Which thickness of a film with (110) faces puts the density of states near the Fermi level of Ti2TaBi (P4/mmm) at 0.51 states/eV per atom, within 0.01 states/eV per atom? Calculations with HSE06 in the unnamed plane-wave code settle it. Relaxation was done separately, with r2SCAN. Runs are only available at 4.9, 7.4, 9.8 and 12.3 Å.

Starting at 7.4 Å: 0.71 states/eV per atom.

Too high, but one run can't show which way to move. A second run at 12.3 Å: 0.51 states/eV per atom.

That is close enough, so the search stops after two runs.